The task is to find, among 11 crystals that contain tin, a crystal with a band gap of 0.21 eV, within 0.05 eV. Candidates are calculated one at a time with LDA in SIESTA.

Values of mean nearest-neighbour distance for all candidates are available from previous calculations:

<table>
<tr><th>candidate</th><th>mean nearest-neighbour distance (Å)</th></tr>
<tr><td>Sn2TeSe3 (P-3m1)</td><td>2.8025</td></tr>
<tr><td>NbSnSe2S2 (P2/m)</td><td>2.5217</td></tr>
<tr><td>SnO (Pbcm)</td><td>2.1607</td></tr>
<tr><td>SiSn (zinc blende)</td><td>2.5852</td></tr>
<tr><td>SnPb4TeSe4 (R3m)</td><td>3.0378</td></tr>
<tr><td>MnNi2Sn (Heusler)</td><td>2.5492</td></tr>
<tr><td>ZrSn3O6 (P4/mmm)</td><td>2.1930</td></tr>
<tr><td>SiSn6O8 (F-43m)</td><td>1.9530</td></tr>
<tr><td>Si7Sn (P-4m2)</td><td>2.3855</td></tr>
<tr><td>Sn2SeS (Pmc2_1)</td><td>2.6904</td></tr>
<tr><td>Ge3Sn2Pb4C3 (P3m1)</td><td>2.4927</td></tr>
</table>

The choice of candidates follows a trend seen in earlier results for crystals that contain tin, where a larger mean nearest-neighbour distance mostly goes with a smaller band gap.

The calculation for NbSnSe2S2, chosen first, gives a band gap of 0.00 eV.

The result is too low. The next candidate, Si7Sn, has a smaller mean nearest-neighbour distance (2.3855 Å) and gives 0.19 eV.

This matches the target within the tolerance, so this crystal is the one sought.